Among 13 crystals that contain aluminium, we want the one that reaches a band gap of 0.8 eV, within 0.1 eV. We compute the band gap with r2SCAN in Quantum ESPRESSO, one crystal after another. We don't relax the structures in these runs. That step uses PBE+D3(BJ), a different method, and happens first. The mean atomic mass is known for each crystal, and we list it below:

```
candidate  structure  mean atomic mass (u)
AlBPN          P-6m2                    21
AlPN2          P-6m2                    21
AlBP2          P-3m1                    25
AlB3N4          C2/m                    14
AlB3N4          Pmm2                    14
AlB5N6         P-62m                    14
AlBN2          P-3m1                    16
AlB3P4          C2/m                    23
AlB3P4          Pmm2                    23
AlB3PN3         Pmm2                    17
AlBP2           P3m1                    25
AlB5P6         P-62m                    22
AlCuCl2F2       P4mm                    33
```

Earlier results for crystals that contain aluminium show that those with a higher mean atomic mass mostly have a smaller band gap. We use that to pick which candidate to try.

The first candidate is AlBN2, which gives 2.7 eV. That lands too high. We choose AlB3P4 (C2/m), which has a higher mean atomic mass of 23 u, and get 0.0 eV. Too low. We move to a lower mean atomic mass and take AlBPN, whose mean atomic mass is 21 u. It gives 0.8 eV. That is the one we want, so we stop the search after three runs.